Goal of this search: a volume per atom of 11.212 Å³ for Si7SnC8 (R3m), with a tolerance of 0.030 Å³. The setting varied is biaxial strain in the (0001) plane. Calculations use PBEsol in VASP. We may pick from -1, 0, +1 and +2 %. No other setting can be run.

First try: 0 %. This gives 11.005 Å³. Here the result is too low. It is known that stretching a crystal usually gives it more volume. Following this, we try +1 %. It yields 11.200 Å³. This is within the tolerance. The search ends.